We search 9 crystals of space group Cm that contain phosphorus for one with a transverse speed of sound of 3.01 km/s, within 0.06 km/s, computing candidates one by one with MACE-MPA-0 in MACE. Known values of mean atomic mass for all candidates:

| candidate | mean atomic mass (u) |
|---|---|
| In3SbAsP | 95 |
| B4SbAsP2 | 38 |
| GaIn4Sb4P | 105 |
| Ga4SbAsP2 | 67 |
| Ta2Nb2AsP3 | 89 |
| Al4SbAsP2 | 46 |
| Al4In2As5P | 62 |
| AlGa3P2N2 | 41 |
| Al3GaInAs3P2 | 55 |

Guiding the search is a trend seen earlier in crystals of space group Cm that contain phosphorus, whose members with a higher mean atomic mass mostly show a lower transverse speed of sound.

A first run on Al4SbAsP2 yields 3.22 km/s.

With the result too high, we turn to Al3GaInAs3P2, which has a higher mean atomic mass (55 u). Result: 2.99 km/s.

With this result, the crystal that was looked for is found after two runs.